Runs with PET-OMAD-S in UPET were carried out on CaF2 (fluorite) to find the share of Ca replaced by Cd that gives a Poisson's ratio of 0.28, within 0.01. Only the settings 0, 25, 50, 75 and 100 % are available for the runs.

A first run was made at 100 %, giving 0.38. As the value from the first run, made at the edge of the available settings, was too high, only settings on one side are left to be considered. The run with 75 % gives 0.36. The next run was made further along, at 50 %, because the last step had not gone far enough. It gave 0.34.

The direction of the last step was correct, but it did not go far enough. At 25 %, further on, 0.32 was obtained. Since the last step moved in the right direction but fell short, a run further on, at 0 %, was made and gave 0.28. This agrees with the target of 0.28 within the tolerance. The search is therefore completed, after five runs.